# Worked example: the biaxial strain in the (001) plane at which Sr2SnO4 (I4/mmm) reaches a given density

The task is to find the biaxial strain in the (001) plane at which Sr2SnO4 (I4/mmm) has a density of 5.803 g/cm³, within 0.020 g/cm³. Each trial is a PBEsol calculation in VASP. Only the settings -2, -1, 0, +1 and +2 % can be computed. Intermediate values are not available.

The opening run is made at +2 %, and it returns 5.580 g/cm³. As the current value is too low and stretching a crystal usually lowers its density, the search moves to 0 %. This gives 5.734 g/cm³.

A linear estimate from the last two runs puts the target at roughly -0.9 %. The nearest setting we can use is -1 %, and there the result is 5.813 g/cm³. This meets the target of 5.803 g/cm³ within the tolerance, and the search ends after three runs.

Collecting the runs together in the order in which they were made gives the following table.

```
strain (%)	density (g/cm³)
2	5.580
0	5.734
-1	5.813
```